### Tuning the maximum zone-centre phonon frequency without LO shift of FeBr2 (single layer) through the biaxial strain in its plane

The aim of this part of the work was to locate the biaxial strain in its plane for which the maximum zone-centre phonon frequency without LO shift of FeBr2 (single layer) equals 226.01 cm⁻¹ within a tolerance of 1.00 cm⁻¹. The calculations were carried out with PBEsol in VASP 6.6.1. Since runs are possible only at 0, +1, +2 and +3 %, the answer is restricted to these values.

The search started from +3 %, which gives a value of 222.99 cm⁻¹. The opening run used an extreme setting and fell short of the target. This left settings on only one side to test, so +2 % was tried next and yielded 227.96 cm⁻¹. The search closed without success. Of the two adjacent settings +2 % and +3 %, whose results enclose the target of 226.01 cm⁻¹, +2 % comes nearer with 227.96 cm⁻¹, but still lies outside the tolerance, as does the other. Interpolating linearly between them gives about +2.4 % for the target.